Target for this search: a density of 5.349 g/cm³, within 0.060 g/cm³, among 13 crystals that contain zinc. Candidates are calculated in turn with PET-OMAD-S in UPET.

Known values of mean atomic mass for the candidates are collected below.

| candidate | mean atomic mass (u) |
|---|---|
| MgZn5Te6 (Pmm2) | 93.1 |
| ZnSiN2 (P-6m2) | 30.4 |
| ZnGeAsP (R3m) | 61.0 |
| Zn3CdTe3Se (R3m) | 96.3 |
| ZnSnN2 (Pm) | 53.0 |
| ZnCd4Te5 (Cm) | 115.3 |
| ZnCd4Se4S (Cm) | 86.3 |
| Zn2PBr (P3m1) | 60.4 |
| Zn4SeS3 (Pm) | 54.6 |
| MgZn (Pmma) | 44.8 |
| Li4Zn4PN3 (P-43m) | 30.2 |
| Zn3Cd3TeSe3S2 (P31m) | 80.2 |
| Zn2Cd3Se2S3 (R3m) | 72.2 |

For crystals that contain zinc, earlier results indicate that density is mostly higher where mean atomic mass is higher. The search uses this to pick candidates.

1. Starting with Zn2Cd3Se2S3, the calculation gives 5.046 g/cm³.
2. The value lies below the target. A candidate with a higher mean atomic mass is needed. Zn3Cd3TeSe3S2, at 80.2 u, gives 5.343 g/cm³.

That matches 5.349 g/cm³ closely enough, so the search stops after two runs.